# Searching crystals of three elements for a chosen volume per atom

The question was which of 9 crystals of three elements had a volume per atom of 13.6 Å³, within 0.5 Å³. We calculated the volume per atom one candidate at a time, with vdW-DF-cx in SIESTA. This was the mean atomic mass we already knew for each candidate:

```
candidate,mean atomic mass (u)
YPd2Si2 (I4/mmm),71.6
TlCu2Se2 (I4/mmm),97.9
GaIn3Se6 (R3),88.8
Zn2SeS (R3m),60.4
Na2ZnO2 (P2_1/c),28.7
TaMoTe4 (Pm),131.2
KBrO3 (R3m),33.4
AlCuSe2 (R3m),62.1
LiAlF4 (P-43m),18.3
```

Earlier results for crystals of three elements showed that those with a higher mean atomic mass mostly had a larger volume per atom. We used that to guide the choice.

The search began with KBrO3, at 16.4 Å³. With the result above the target, we chose LiAlF4, which had a lower mean atomic mass at 18.3 u, and got 12.3 Å³. Going by a straight line through the two latest results, we wanted a mean atomic mass near 23.1 u. That pointed to Na2ZnO2, with 28.7 u, which gave 13.4 Å³. That matched the target of 13.6 Å³, and the search ended after three runs.